At which biaxial strain in its plane does the film height of TaMoS4 (single layer) come to 3.060 Å, within 0.005 Å? Calculations with PBEsol in SIESTA 5.4.2 are used to answer this. Runs can be performed at 0, +1.5, +3 and +4.5 %, and at no other setting.

The first run, at 0 %, gives 3.123 Å. The first run used the extreme setting at one end of the available range, and its value was already too high. Only settings on one side of it could therefore bring the value down, and the next run used +1.5 %, which gave 3.092 Å. A linear estimate based on the last two runs points to about +3.0 %, and the nearest available setting, +3 %, yields 3.062 Å. The result agrees with the target of 3.060 Å within the tolerance, so no further runs were made.